For ZrHfC2 (P4/mmm), the share of C replaced by O that gives a lattice parameter a of 3.2965 Å, within 0.0010 Å, is sought here with r2SCAN in VASP. The accessible settings are limited to 0, 6.25, 12.5 and 25 %, and no intermediate values can be run.

The search starts at 0 %, which gives 3.3044 Å.

With the first run at the end of the available range and its result too high, all remaining candidates lie on one side. 6.25 % is tried next and gives 3.2994 Å.

The last two runs, joined by a straight line, put the target near 9.9 %. 12.5 % is the closest available setting and gives 3.2920 Å.

None of the available settings gives a result within the tolerance. The target of 3.2965 Å falls between the results of the neighbouring settings 6.25 % and 12.5 %. 6.25 % is the closer of the two, with 3.2994 Å, and a straight line between both results meets the target at about 8.7 %.